The aim is to find, among 11 films with (100) faces, one with an ionisation energy of 6.00 eV (tolerance 0.20 eV). Each candidate is calculated in turn with HSE06 in VASP. All crystal structures had been relaxed with PBEsol before these calculations.

The table lists the band gap of each candidate, taken from earlier calculations.

```
candidate,crystal structure,film,band gap (eV)
La2Zn2SbAsO2(100),–,"8 Å, As at the surface",1.463
LaTeF(100),P4/nmm,4.3 Å,2.907
LaZnSbO(100),–,"8 Å, Sb at the surface",1.226
Sr2Zn2AsPF2(100),–,"8 Å, P at the surface",1.831
Al3AsP2(100),Imm2,7.8 Å,2.030
GeO2(100),P4_32_12,10.0 Å,4.984
HfTiO4(100),Pmn2_1,5.8 Å,5.776
MgH2(100),rutile,11.2 Å,4.339
PdSeS(100),Pca2_1,11.5 Å,0.579
In2TeS(100),Pmn2_1,8.4 Å,1.397
Ba2SrS3(100),–,"11 Å, Ba at the surface",2.676
```

Following earlier results for films with (100) faces, in which a larger band gap mostly came with a higher ionisation energy, the choice is made accordingly.

The first candidate is LaZnSbO(100), with an ionisation energy of 3.30 eV. Too low. Next is Ba2SrS3(100), with the larger band gap of 2.676 eV, giving 4.30 eV. A linear estimate from the last two results points to a band gap near 5.141 eV, so we take GeO2(100) (4.984 eV), the nearest remaining, and get 9.66 eV. By a straight line through the last two results, the target lies at a band gap of about 3.408 eV. The closest remaining crystal, LaTeF(100) (2.907 eV), gives 5.89 eV. The target, 6.00 eV, is met within tolerance, so the search ends with this crystal after four runs.